Calculations with MACE-MPA-0 in MACE are used to search 11 crystals of space group R-3m that contain germanium for one whose density comes to 3.2 g/cm³, allowing a deviation of 0.2 g/cm³, with one candidate calculated at a time.

The search can draw on the mean atomic mass, known for every candidate and set out in the table below.

| candidate | mean atomic mass (u) |
|---|---|
| TaVGe2 | 94.3 |
| Hf3Ge3N8 | 61.8 |
| ZnGeO2 | 42.5 |
| Cu5Ge2 | 66.1 |
| SiGe2Sn | 73.0 |
| SiGe | 50.4 |
| Mn2CdFe4Ge | 64.8 |
| Ge2SeS | 64.1 |
| Si3Ge | 39.2 |
| GeSnSe2 | 87.3 |
| Si3Ge2 | 45.9 |

Previous results for crystals of space group R-3m that contain germanium suggest a common trend: where the mean atomic mass is higher, the density is mostly higher as well, and the search draws on this.

For the first candidate, GeSnSe2, the result is 5.8 g/cm³. The result lies above the target, so the next candidate should have a lower mean atomic mass. This is Mn2CdFe4Ge, whose mean atomic mass is 64.8 u, and it yields 8.4 g/cm³. With Mn2CdFe4Ge, the result moves away from the target rather than towards it, indicating that the mean atomic mass is not the whole story. The search continues with the remaining candidates. With the value too high, the next choice is Si3Ge, which has a lower mean atomic mass of 39.2 u and gives 3.1 g/cm³. The search therefore ends with this crystal, which matches the target of 3.2 g/cm³ after three runs.